**Selection of crystals of space group I-42d by formation energy**

Among 8 crystals of space group I-42d, one is sought whose formation energy equals -0.431 eV/atom, to within 0.020 eV/atom. Candidates are calculated one after another with MS1, using VASP 6.6.1.

For all candidates, the mean atomic mass is available beforehand and appears in the table that follows.

| candidate | mean atomic mass (u) |
|---|---|
| SiPbAs2 | 96.28 |
| CdSnP2 | 73.27 |
| MgGeP2 | 39.72 |
| GePbAs2 | 107.42 |
| MgGeAs2 | 61.69 |
| GePbP2 | 85.44 |
| MgGeN2 | 31.24 |
| Al2GeSe | 51.39 |

In crystals of space group I-42d, a higher mean atomic mass has usually been associated with a higher formation energy. This observation, limited to crystals of space group I-42d, guides the order in which candidates are examined. For MgGeAs2, the first candidate, the formation energy is found to be -0.327 eV/atom. As the result is too high, Al2GeSe is chosen next, its mean atomic mass of 51.39 u being lower. It produces -0.421 eV/atom. The result matches the target of -0.431 eV/atom, so this crystal is the one sought, found after two runs.